Among 9 crystals that contain zinc, we search for one with a band gap of 4.556 eV, within 0.100 eV. Candidates are calculated one at a time with PBE0@PBE in GPAW 26.7.0. Before the calculations, each structure was relaxed with PBEsol.

For all candidates, the mean atomic mass is known beforehand:

```
candidate    structure  mean atomic mass (u)
ZnSiN2          Pna2_1                    30
MgZn2CdO4         P3m1                    41
Zn3WN4          Pmn2_1                    55
MgZnSn2O6           R3                    42
Zn3TeSeS          P3m1                    72
Zn2PI             P3m1                    72
MgZn2O3         Cmc2_1                    34
Zn5CdSe2S4          Cm                    60
Zn2Cd2TeSe3         Cm                    90
```

In crystals that contain zinc, earlier results link a higher mean atomic mass mostly to a smaller band gap. This trend guides which candidate comes next.

We start with ZnSiN2, which gives 5.670 eV. The result is too high. Next is MgZnSn2O6, whose mean atomic mass is higher (42 u), giving 4.506 eV. This is within tolerance of the target, 4.556 eV, so this crystal is the one sought. The search took two runs.